Tuning the minimum direct gap of YInN2 (R-3m) by pressure

The aim was to find the pressure at which YInN2 (R-3m) attained a minimum direct gap of 2.09 eV within 0.01 eV. Calculations were performed with PBEsol in VASP. Only the settings 0, 1.5, 3 and 4.5 GPa were available for the calculations.

The search began at 0 GPa, which gave 1.91 eV.

Since the opening run at an outermost setting fell short of the target, the search continued on the one remaining side, with 1.5 GPa, which yielded 1.98 eV.

A linear estimate based on the last two runs gave about 3.9 GPa, and the next calculation was made at the nearest setting, 4.5 GPa. It gave 2.11 eV.

Since the target fell between the values obtained at 1.5 GPa and 4.5 GPa, an intermediate run at 3 GPa followed and yielded 2.05 eV.

Between 3 GPa and 4.5 GPa, two adjacent settings, the result crossed the target of 2.09 eV without either value falling within the tolerance. The nearest result, 2.11 eV, was obtained with 4.5 GPa. By linear interpolation, the target corresponded to about 4.0 GPa.